Goal: find the pressure at which Ga (diamond) has a shortest interatomic distance of 2.49 Å (±0.01 Å). All runs used PBE in the unnamed plane-wave code. Runs are only available at -2, -1, 0, 0.3, 0.7, 1.5, 3, 5, 7.5 and 10 GPa.

The first run, at 0 GPa, gives 2.55 Å. Pressure usually brings the atoms closer together. With the current value too high, that points to 5 GPa, and the run there gives 2.46 Å. The last two runs, joined by a straight line, put the target near 3.33 GPa. The closest available, 3 GPa, gives 2.49 Å. That is within the tolerance, so the search stops here.

The runs described above, in order:

```
pressure (GPa),shortest distance (Å)
0,2.55
5,2.46
3,2.49
```